Screening crystals of space group P-6 for maximum zone-centre phonon frequency without LO shift

Which of 8 crystals of space group P-6 has a maximum zone-centre phonon frequency without LO shift of 922 cm⁻¹, to within 30 cm⁻¹? The maximum zone-centre phonon frequency without LO shift is obtained candidate by candidate from PBE calculations in the unnamed plane-wave code. The following table gives the known mean atomic mass of every candidate.

| candidate | mean atomic mass (u) |
|---|---|
| Zr3Sn3N8 | 53.0 |
| Ge3Sn3N8 | 49.0 |
| CaCuGeSe3 | 68.9 |
| Si3Ge3N8 | 29.6 |
| Ti3Sn3N8 | 43.7 |
| Hf3Sn3N8 | 71.7 |
| Zr3Si3N8 | 33.6 |
| CaZnGeSe3 | 69.2 |

In earlier work on crystals of space group P-6, crystals with a higher mean atomic mass were mostly found to have a lower maximum zone-centre phonon frequency without LO shift. The search uses this tendency to select candidates. The initial calculation, for CaCuGeSe3, yields 252 cm⁻¹. As the result falls short of the target, the next candidate has a lower mean atomic mass. This is Zr3Si3N8, at 33.6 u, which gives 932 cm⁻¹. This crystal is therefore the one sought, and the search ends.